### The pressure that brings Au (fcc) to a chosen linear thermal expansion coefficient at 300 K

The linear thermal expansion coefficient at 300 K of Au (fcc) should come to 9.7 ×10⁻⁶/K, within 0.2 ×10⁻⁶/K. The question is which pressure achieves this, and PBEsol calculations in VASP settle it. Runs were possible at a fixed set of values, namely 0, 3, 6 and 12 GPa.

At 0 GPa, the first calculation yields 14.7 ×10⁻⁶/K. The first run sat at one end of the range of settings, and its result came out too high. That leaves settings on one side only. The next run, at 6 GPa, gives 11.6 ×10⁻⁶/K. A straight line through the last two runs reaches the target at about 9.7 GPa. The nearest available setting is 12 GPa, which gives 9.7 ×10⁻⁶/K. It lies within the tolerance of the target. No further run is needed.